We seek, among 10 crystals that contain indium, a crystal whose minimum direct gap is 1.2 eV to within 0.1 eV. Each candidate is calculated in turn using r2SCANh in VASP. The geometries used here come from an earlier relaxation with HSE06. The table lists the known mean atomic mass of every candidate.

| candidate | structure | mean atomic mass (u) |
|---|---|---|
| GaInS2 | R3m | 62.2 |
| ScInS2 | R3m | 56.0 |
| In3Os | P4_2/mnm | 133.7 |
| Ga3In2As5 | Imm2 | 81.3 |
| La2ScInO6 | P2_1/c | 53.4 |
| In3Ru | P4_2/mnm | 111.4 |
| GaInP2 | P3m1 | 61.6 |
| In2S3 | R-3c | 65.2 |
| YInS2 | R3m | 67.0 |
| Zn2InCuS4 | I-42m | 54.7 |

Among crystals that contain indium, a higher mean atomic mass mostly goes with a smaller minimum direct gap, according to earlier results. The search uses this rule.

For In2S3, the first candidate, the calculation gives 1.9 eV. This result is too high. A crystal with a higher mean atomic mass is tried next. That is YInS2, with a mean atomic mass of 67.0 u. It gives 2.8 eV. YInS2 does not follow the expected trend, and its result lies further from the target. Factors other than the mean atomic mass play a part. We continue. With the result too high, In3Ru is taken next, as its mean atomic mass of 111.4 u is higher. It gives 1.2 eV. The result meets the target of 1.2 eV, so this is the crystal that was looked for.